**Target band gap for LiNbO3 (R3c), varying the share of Li replaced by K**

Goal: find the share of Li replaced by K at which the band gap of LiNbO3 (R3c) reaches 3.46 eV, within 0.07 eV. Calculations with PBEsol in Quantum ESPRESSO 7.5 answer this. Calculations are available at 0, 25, 50, 75 and 100 % and at no other settings.

The first run, at 75 %, gives 2.28 eV.

Too low, with no direction known from one run. Second run at 25 %: 3.09 eV.

Following a straight line through the last two runs, about 2 % should hit the target. At 0 %, the nearest setting available, the result is 3.50 eV.

This is within the tolerance, so the search ends.